Biaxial strain in the (001) plane as a handle on the product of resistivity and mean free path of IrO2 (rutile)

The goal is a product of resistivity and mean free path of 12.01 ×10⁻¹⁶ Ω m², within 0.03 ×10⁻¹⁶ Ω m², for IrO2 (rutile). The setting to adjust is the biaxial strain in the (001) plane, and each run uses PBEsol in the unnamed code. Keep in mind that calculations are possible at -2.4, -1.2, 0, +1.2 and +2.4 % only.

The first run, at +2.4 %, gives 12.10 ×10⁻¹⁶ Ω m². Since the starting setting was an extreme one and its result came out too high, the search can only move in one direction. Trying 0 % gives 11.87 ×10⁻¹⁶ Ω m².

Drawing a straight line through the last two results gives an estimate of about +1.5 %. We run at +1.2 %, the nearest available setting, and get 12.00 ×10⁻¹⁶ Ω m². With this, the result is within the tolerance and we stop after three runs.

For reference, here are the runs just described, listed in the order in which they were done.

```json
[
  {"strain (%)": 2.4, "resistivity × mean free path (×10⁻¹⁶ Ω m²)": 12.10},
  {"strain (%)": 0, "resistivity × mean free path (×10⁻¹⁶ Ω m²)": 11.87},
  {"strain (%)": 1.2, "resistivity × mean free path (×10⁻¹⁶ Ω m²)": 12.00}
]
```